## Setting the minimum direct gap of Si3Ge5 (P3m1) by variation of pressure

The aim was to find the pressure at which the minimum direct gap of Si3Ge5 (P3m1) reached 0.775 eV, within 0.004 eV. This was determined by calculations with GFN1-xTB in tblite. The calculations were restricted to 0, 0.5, 1, 1.5 and 2 GPa, and no other settings were available.

The initial setting was 0 GPa, for which 0.709 eV was obtained. Since the first run already lay at an end of the range and fell below the target, the remaining choices lay on a single side. The search moved to 1 GPa, where the result was 0.755 eV. The last two results, joined by a straight line, pointed to roughly 1.43 GPa. Since 1.5 GPa was the nearest available setting, the run was made there, giving 0.776 eV. This value satisfied the tolerance set for the target, and the search finished after three runs in total.

Every run mentioned above appears in the following table, arranged in the order of execution.

```
pressure (GPa)  minimum direct gap (eV)
0                                 0.709
1                                 0.755
1.5                               0.776
```